### Finding a crystal with a chosen minimum direct gap among crystals that contain hafnium

I look for a minimum direct gap of 1.441 eV, within 0.200 eV, among 10 crystals that contain hafnium. Each candidate is calculated separately with HSE06 in the unnamed code.

Each candidate's mean nearest-neighbour distance, taken from earlier calculations, is shown below.

```json
[
  {"candidate": "Li2HfF6 (P-31m)", "mean nearest-neighbour distance (Å)": 2.017},
  {"candidate": "BaHfAl2O6 (R32)", "mean nearest-neighbour distance (Å)": 1.989},
  {"candidate": "HfSiO4 (F-43m)", "mean nearest-neighbour distance (Å)": 1.670},
  {"candidate": "HfO2 (Pca2_1)", "mean nearest-neighbour distance (Å)": 2.062},
  {"candidate": "Ba2HfTiO6 (P4/mmm)", "mean nearest-neighbour distance (Å)": 2.168},
  {"candidate": "HfO2 (P4_2/nmc)", "mean nearest-neighbour distance (Å)": 2.064},
  {"candidate": "HfO2 (fluorite)", "mean nearest-neighbour distance (Å)": 2.189},
  {"candidate": "HfSe2 (P4_2/nmc)", "mean nearest-neighbour distance (Å)": 2.663},
  {"candidate": "HfS2 (P4_2/nmc)", "mean nearest-neighbour distance (Å)": 2.526},
  {"candidate": "SrSc2HfO6 (P4/mmm)", "mean nearest-neighbour distance (Å)": 2.121}
]
```

Earlier results for crystals that contain hafnium show that those with a larger mean nearest-neighbour distance mostly have a smaller minimum direct gap. I use this to choose candidates.

1. I begin with HfSe2 and get a minimum direct gap of 0.889 eV.
2. Too low a result was obtained, and the next candidate, HfS2, was picked for its smaller mean nearest-neighbour distance of 2.526 Å. Its result is 1.569 eV.

This crystal fits, which ends the search.